The question was which of 8 crystals of three elements has a minimum optical phonon frequency of 64.9 cm⁻¹, within 2.0 cm⁻¹. We calculated the minimum optical phonon frequency for one candidate at a time with LDA in CP2K. From earlier calculations we had the following values of bulk modulus for the candidates.

```
candidate     structure  bulk modulus (GPa)
GaInSb2           P-4m2               50.43
BiSbTe3             R3m               41.84
Al2Cd2Se5         P-3m1               42.50
InTlN2               Cm              127.08
Si4GeSn3             P2               69.28
MnCoS      half-Heusler              177.93
Ca4Sb2O          I4/mmm               56.67
In4Sb3P            Pmm2               50.95
```

Earlier results had shown that, for crystals of three elements, the bulk modulus and minimum optical phonon frequency mostly rise together, a higher bulk modulus going with a higher minimum optical phonon frequency. This informed the choice.

First calculated was Al2Cd2Se5, with a minimum optical phonon frequency of 35.5 cm⁻¹. The result fell short of the target, so we went to Ca4Sb2O, whose bulk modulus of 56.67 GPa is higher. It gave 82.1 cm⁻¹. From a linear estimate through the last two results, the target lay near a bulk modulus of 51.44 GPa. Of the candidates left, In4Sb3P came closest with 50.95 GPa. It gave 37.0 cm⁻¹. The search ended without a match. Based on the results so far and the rule that guided the search, the wanted crystal should have had a bulk modulus between 50.95 GPa and 56.67 GPa, but none of the untried candidates fell in that range. The closest result was that of Ca4Sb2O, at 82.1 cm⁻¹.